Screening films that contain iron for a target net spin moment per atom

Our question: which of 12 films that contain iron has a net spin moment per atom of 1.0 μB, within 0.1 μB? We calculate the net spin moment per atom for one candidate at a time, with LDA in Quantum ESPRESSO. From earlier calculations, we have the following values of density of states near the Fermi level.

```json
[
  {"candidate": "Al2Fe4Ni3(10-10)", "crystal structure": "–", "film": "10 Å, Al at the surface", "DOS within 0.2 eV of the Fermi level (states/eV per atom)": 1.05},
  {"candidate": "Fe2CoNiB2(110)", "crystal structure": "Fmm2", "film": "5.3 Å", "DOS within 0.2 eV of the Fermi level (states/eV per atom)": 0.86},
  {"candidate": "FeNiB2(010)", "crystal structure": "Amm2", "film": "5.6 Å", "DOS within 0.2 eV of the Fermi level (states/eV per atom)": 0.59},
  {"candidate": "Fe3CoNiPd(010)", "crystal structure": "Amm2", "film": "5.3 Å", "DOS within 0.2 eV of the Fermi level (states/eV per atom)": 1.09},
  {"candidate": "Fe2Au3(111)", "crystal structure": "–", "film": "12 Å, Fe at the surface", "DOS within 0.2 eV of the Fermi level (states/eV per atom)": 1.08},
  {"candidate": "VAlFeCo(110)", "crystal structure": "F-43m", "film": "5.9 Å", "DOS within 0.2 eV of the Fermi level (states/eV per atom)": 0.83},
  {"candidate": "FeNi3(111)", "crystal structure": "Cu3Au type", "film": "8.0 Å", "DOS within 0.2 eV of the Fermi level (states/eV per atom)": 0.84},
  {"candidate": "MnFe2Ni(110)", "crystal structure": "P4/mmm", "film": "3.4 Å", "DOS within 0.2 eV of the Fermi level (states/eV per atom)": 1.59},
  {"candidate": "FeNi2Pt(110)", "crystal structure": "Pmmm", "film": "4.1 Å", "DOS within 0.2 eV of the Fermi level (states/eV per atom)": 1.08},
  {"candidate": "FeNi4(001)", "crystal structure": "Immm", "film": "6.1 Å", "DOS within 0.2 eV of the Fermi level (states/eV per atom)": 1.71},
  {"candidate": "LiFeS2(10-10)", "crystal structure": "P-3m1", "film": "11.6 Å", "DOS within 0.2 eV of the Fermi level (states/eV per atom)": 0.51},
  {"candidate": "MnFe2Si(110)", "crystal structure": "Heusler", "film": "7.7 Å", "DOS within 0.2 eV of the Fermi level (states/eV per atom)": 0.97}
]
```

We can use a trend seen in films that contain iron. Those with a higher density of states near the Fermi level mostly have a larger net spin moment per atom.

We begin with LiFeS2(10-10). Its calculated net spin moment per atom is 0.2 μB. Since the value is too low, a crystal with a higher density of states near the Fermi level is chosen next. This is MnFe2Si(110), with 0.97 states/eV per atom, and it gives 0.5 μB. To bring the value up, the next candidate has a higher density of states near the Fermi level: Fe3CoNiPd(010) (1.09 states/eV per atom). The result is 1.8 μB. Draw a straight line through the last two results. It puts the target at a density of states near the Fermi level of about 1.02 states/eV per atom. Of the candidates left, Al2Fe4Ni3(10-10) comes nearest, at 1.05 states/eV per atom. It gives 1.1 μB. We have found the crystal we were looking for. The search is over.